## Screening of crystals that contain strontium for a specified volume per atom

The aim was to find, among 15 crystals that contain strontium, a crystal whose volume per atom equals 11.98 Å³ to within 0.60 Å³. Each candidate was calculated in turn using MACE-MPA-0 in MACE 0.3.16. The mean atomic mass of every candidate is known in advance and is given in the following table.

```
candidate    structure  mean atomic mass (u)
NaSrAs           P-62m                 61.84
BaSrHfSnO6         I-4                 61.81
Sr2NbSnO6         I4/m                 48.29
BaSrZrHfO6        Pmmm                 59.07
Sr3Ga2O6        I4/mmm                 45.30
SrMg2Bi2         P-3m1                110.84
SrCaNb2O6         Pmm2                 40.95
Sr2InSbN4         C2/m                 58.48
SrLaAlO4          I4mm                 45.36
Sr3Ru2Br2O5     I4/mmm                 58.73
SrMnO3          C222_1                 38.11
SrSnO3            Pnma                 50.87
SrLa2O4           Cmcm                 61.35
SrCaTiMnO6        Pmmm                 32.65
SrClF           P4/nmm                 47.36
```

For crystals that contain strontium, previous calculations indicate that those with a higher mean atomic mass mostly also have a larger volume per atom, and the next candidate was chosen on this basis.

We began with SrCaNb2O6, for which the volume per atom was calculated to be 13.47 Å³. To lower the value, a candidate with a lower mean atomic mass was selected. SrMnO3, with 38.11 u, gave 12.28 Å³. This crystal thus satisfies the target of 11.98 Å³ and concludes the search.